Which of 10 crystals of space group I-4m2 that contain nitrogen had a Debye temperature of 425 K, within 20 K? The Debye temperature was calculated for one candidate at a time with PET-OMAD-S in UPET 0.3.1.

Below are the candidates together with their volume per atom, as found in earlier calculations.

```
candidate,volume per atom (Å³)
In3As2N,23.33
YGa2N3,13.34
Al3As2N,17.75
Al2GaIn2N5,12.51
Ga3As2N,18.32
Al2GaN3,10.78
TiAlN,11.62
TiNbCN,10.26
HfMoN,13.16
YAl2In2N5,13.72
```

The choice of candidates drew on a pattern seen earlier in crystals of space group I-4m2 that contain nitrogen: where the volume per atom was larger, the Debye temperature was mostly lower.

First came Ga3As2N, and its Debye temperature turned out to be 359 K. With the result too low, the next pick was YAl2In2N5, whose volume per atom was smaller at 13.72 Å³. It gave 432 K. This crystal met the target, and the search ended there.